## Tuning the surface energy of SiO2 (rutile) through the thickness of a film with (001) faces

To find the thickness of a film with (001) faces at which SiO2 (rutile) attains a surface energy of 2.45 J/m², within 0.01 J/m², we performed a series of non-SCC DFTB calculations with DFTB+. Since runs are possible only at 4, 6.7, 9.4 and 12.1 Å, the answer is restricted to these values.

An initial calculation at 12.1 Å yields 2.35 J/m². The opening run used an extreme setting and fell short of the target. This left settings on only one side to test, so 6.7 Å was tried next and yielded 2.39 J/m². Although the change went the right way, it was too small, and the next calculation was therefore made further on, at 4 Å. It yields 2.45 J/m². This value lies within the tolerance, so the search was complete after three runs.

The runs described above are summarized in the following table in the sequence in which they were made.

| thickness (Å) | surface energy (J/m²) |
|---|---|
| 12.1 | 2.35 |
| 6.7 | 2.39 |
| 4 | 2.45 |